**Tuning the transverse strain of SrCaZn5Ni5 (Cmm2) by strain along [100] under uniaxial stress**

The question is at which strain along [100] under uniaxial stress the transverse strain of SrCaZn5Ni5 (Cmm2) comes to -0.7 % to within 0.1 %. It is answered by calculations with MACE-MPA-0 in MACE 0.3.16. Calculations can be carried out at the following settings only: -3, -1.5, +1.5 and +3 %.

At +1.5 % the first result is -0.4 %.

At this stage the result is too high, and a crystal that is stretched in one direction usually shrinks across it. Setting +3 % is therefore run next. It gives -0.7 %.

That lies within the tolerance, and no further runs are needed.